AlGa2Sb3 (Imm2): setting the band gap by means of pressure

Calculations with PBE in FLEUR MaX-R8.1 are carried out at several settings of pressure in order to determine where the band gap of AlGa2Sb3 (Imm2) reaches 0.76 eV, within 0.02 eV. Calculations are available only at the following settings: 0, 1.5, 3, 4.5 and 6 GPa.

At 1.5 GPa, the starting point, the calculation returns 0.40 eV. The value falls short of the target, but one run alone does not indicate the direction of change. A second calculation at 3 GPa gives 0.58 eV. A linear estimate based on the last two results places the target near 4.5 GPa. The run is made at the closest available setting, 4.5 GPa, and yields 0.71 eV. The change was in the correct direction but insufficient. Continuing to 6 GPa gives 0.76 eV. The result matches the target within the tolerance, and the workflow stops after four runs.